### Strain along [100] under uniaxial stress as a control on the minimum direct gap of W4TeS7 (Cm)

We ask at which strain along [100] under uniaxial stress the minimum direct gap of W4TeS7 (Cm) reaches 1.53 eV, within 0.01 eV, and answer this with calculations using vdW-DF2 in SIESTA. The crystal structures rest on a relaxation with PBE+D3(BJ), carried out before the present calculations. Runs are available at -1.6, -0.8, 0, +0.8 and +1.6 % and at no other settings.

We begin at 0 % and obtain 1.57 eV. We need a second point to find the direction, as the result is too high. At −0.8 %, the calculation yields 1.55 eV. From the last two runs, a linear estimate gives about −1.60 %. The nearest setting we can use is −1.6 %, which yields 1.53 eV. With this result inside the tolerance, the search concludes.